Our target is a band gap of 1.68 eV for MgZnSn2O6 (R3), within 0.02 eV, and the setting to vary is the biaxial strain in the (0001) plane. Each run is a PBEsol calculation in VASP. Any answer has to come from a short list, since runs are available at -2, -1, 0, +1 and +2 % and nowhere in between.

At 0 %, the starting point, the result is 1.92 eV. The result lies above the target. To learn which way to move, we need a second point, so the next run is at −2 %. It comes out at 2.08 eV. If the last two results are joined by a straight line, the target lies at about +3.0 %. The nearest setting available, +2 %, gives 1.69 eV. Close enough to the target of 1.68 eV, that result ends the search.

Here, for completeness, are all the calculations in the order they were done.

| strain (%) | band gap (eV) |
|---|---|
| 0 | 1.92 |
| −2 | 2.08 |
| 2 | 1.69 |